The Fermi velocity of SnPb3 (P3m1) is to reach 4.248 ×10⁵ m/s, within 0.008 ×10⁵ m/s, by a suitable choice of pressure. Calculations with LDA in PySCF find it. Only the settings 0, 0.5, 1 and 1.5 GPa can be used for runs.

Start at 0 GPa: the result is 4.093 ×10⁵ m/s. Result of the first run: too low, at the end of the range. Hence the search continues on the one remaining side, with 1 GPa, which gives 4.196 ×10⁵ m/s. A linear estimate gives about 1.50 GPa. The nearest setting that can be run is 1.5 GPa. It gives 4.243 ×10⁵ m/s. This matches 4.248 ×10⁵ m/s within the tolerance, which ends the search.